**Searching over the biaxial strain in the (001) plane to reach a target volume per atom for BaMnSb2 (I4/mmm)**

Our goal was a volume per atom of 31.27 Å³, within 0.05 Å³, for BaMnSb2 (I4/mmm). The question was which biaxial strain in the (001) plane gave this, and we found out by calculation with PBE in Quantum ESPRESSO 7.5. We restricted ourselves to -2.4, -1.2, 0, +1.2 and +2.4 %, because no calculations could be carried out at any other setting.

Our first run was at -2.4 %. It gave 30.15 Å³.

We were too low at this stage. Since stretching a crystal usually gives it more volume, we moved to -1.2 %, on the side that should correct this. That run gave 30.58 Å³.

From the last two points, a straight line gave about +0.7 % for the target. The nearest available setting was +1.2 %. It gave 31.17 Å³.

The value moved toward the target but did not reach it. We went further to +2.4 %, which gave 31.30 Å³.

The value lay within the tolerance, and the search was complete after four runs.

An interpolation between the runs put the exact value of 31.27 Å³ at about +2.12 %.